Using PET-MAD-S 1.6 in UPET, we searched among 10 crystals of space group R-3m for one whose elastic constant C44 is 96.3 GPa, allowing a deviation of 7.0 GPa, and calculated the candidates one by one. For each of the candidates, the volume per atom is available from previous calculations, as shown below.

```json
[
  {"candidate": "SiC", "volume per atom (Å³)": 10.798},
  {"candidate": "Zn2Cu3", "volume per atom (Å³)": 12.446},
  {"candidate": "Hf2Ta3C5", "volume per atom (Å³)": 11.614},
  {"candidate": "Ta8C5", "volume per atom (Å³)": 13.099},
  {"candidate": "CdSn3S4", "volume per atom (Å³)": 23.520},
  {"candidate": "Ac4LiHgGe2", "volume per atom (Å³)": 30.355},
  {"candidate": "Zr4WSi5", "volume per atom (Å³)": 18.565},
  {"candidate": "Ti3Nb2N5", "volume per atom (Å³)": 10.031},
  {"candidate": "SnPb6S7", "volume per atom (Å³)": 26.506},
  {"candidate": "Ti4NbN5", "volume per atom (Å³)": 9.773}
]
```

The selection was guided by the trend seen earlier for crystals of space group R-3m, in which a larger volume per atom mostly comes with a lower elastic constant C44.

1. For Ti4NbN5, the first candidate, the elastic constant C44 turned out to be 185.9 GPa.
2. Since the value lay above the target, the next candidate was Zr4WSi5, which has a larger volume per atom of 18.565 Å³, and its calculation returned 100.0 GPa.

The target of 96.3 GPa is therefore met by Zr4WSi5, with a value of 100.0 GPa, and two runs were needed to find it.